For ZrHf3O8 (Amm2), the goal is a band gap of 6.092 eV within 0.020 eV, and HSE06@PBE calculations in GPAW are used to find the biaxial strain in the (001) plane that achieves it. The calculations start from structures that had already been relaxed with PBE. Only the settings -0.8, 0, +0.8 and +1.6 % were available for the calculations, and any answer must be drawn from them.

A first calculation at 0 % gives 6.384 eV.

The result lies above the target, and with only one run the direction is unknown, so a second run follows at +0.8 %, giving 6.244 eV.

A straight line through the last two runs reaches the target at about +1.67 %. The nearest available setting is +1.6 %, which gives 6.103 eV.

This lies within the tolerance, so the search ends here.

For reference, the runs discussed so far are gathered below in the sequence in which they were performed.

```
strain (%)  band gap (eV)
0                   6.384
0.8                 6.244
1.6                 6.103
```